Screening crystals that contain aluminium by formation energy

A formation energy of −0.243 eV/atom, within 0.030 eV/atom, is sought among 10 crystals that contain aluminium. The formation energy of each candidate is obtained separately from an r2SCAN calculation in VASP 6.6.1. The table below lists the mean nearest-neighbour distance for each candidate, taken from earlier calculations.

```
candidate,mean nearest-neighbour distance (Å)
Sc5MnAl2C2 (I4/mmm),2.3634
SrAl2P2 (P6_3/mmc),2.5703
Al2InN3 (P3m1),1.9180
Mg3Al (P6_3/mmc),3.0269
AlGaBiAs (I2_12_12_1),2.5420
NbAlCuRu (Pmmm),2.6290
Al2CoRh (P4/mmm),2.4962
AlIn2Sb3 (Imm2),2.7291
Ti5Al10Co (P4mm),2.7134
MgAl2N2F2 (F-43m),1.9595
```

Within crystals that contain aluminium, previous results suggest that a larger mean nearest-neighbour distance usually comes with a higher formation energy, so the mean nearest-neighbour distance serves as a guide.

The crystal Al2InN3 comes first, and its formation energy turns out to be −1.036 eV/atom.

As the result is too low, the search moves to a larger mean nearest-neighbour distance and takes Sc5MnAl2C2 (2.3634 Å), which comes out at −0.612 eV/atom.

A linear estimate through the previous two points places the target at a mean nearest-neighbour distance near 2.7510 Å. Of the untried candidates, AlIn2Sb3 with 2.7291 Å lies closest and comes out at −0.246 eV/atom.

The value is close enough to the target of −0.243 eV/atom, so the search ends with this crystal.